### Finding a desired volume per atom among crystals of space group C222

We look among 10 crystals of space group C222 for one with a volume per atom of 30.5 Å³, within 0.6 Å³. The volume per atom is calculated for one candidate at a time, with optB88-vdW in SIESTA 5.4.2. For each candidate, the known mean atomic mass is given below.

| candidate | mean atomic mass (u) |
|---|---|
| Hf2TiO6 | 55.6 |
| Ge2BiSb3S8 | 69.7 |
| TiSi2O6 | 22.2 |
| Ge2BiSb3Se8 | 96.5 |
| Ta3Si4Ge2 | 88.9 |
| RbKMg4As2S2 | 43.6 |
| Ge2BiSb3Te8 | 124.3 |
| Zr2TiO6 | 36.3 |
| TiC2O6 | 18.7 |
| Sc4GeSnTe8 | 99.4 |

For crystals of space group C222, mean atomic mass and volume per atom mostly rise together in earlier results. A higher mean atomic mass therefore suggests a larger volume per atom.

A first calculation, for Ge2BiSb3Se8, gives 27.8 Å³. Since the value is too low, we try Sc4GeSnTe8. Its mean atomic mass of 99.4 u is higher. The result is 30.8 Å³. The tolerance is met. The search is complete after two runs.